Problem: find the number of layers for which the minimum direct gap of WSe2 (R3m) is 1.56 eV, within 0.01 eV. Method: calculations with rev-vdW-DF2, carried out in Quantum ESPRESSO. Calculations can only be carried out at the following settings: 1, 2, 3 and 5 layers.

Starting at 1 layer, we obtain 1.62 eV. Next comes 2 layers, which gives 1.56 eV. It is chosen because the first run, made at the extreme setting, gave a value that was too high, so only settings on the opposite side are left to try. The search is therefore complete after two runs, with the result within the tolerance.